For KF (rock salt), which thickness of a film with (001) faces gives a minimum direct gap of 5.174 eV within 0.007 eV? Calculations with PBE in GPAW decide. Runs can be made only at 5.4, 8.1, 10.8 and 13.5 Å.

At 10.8 Å, the first run gives 5.150 eV. Since the value is too low and one run cannot show the direction, the next run is at 8.1 Å. It gives 5.131 eV. Wrong direction. Next run on the other side, at 13.5 Å: 5.174 eV. 5.174 eV at 13.5 Å is within the tolerance. Search finished after three runs.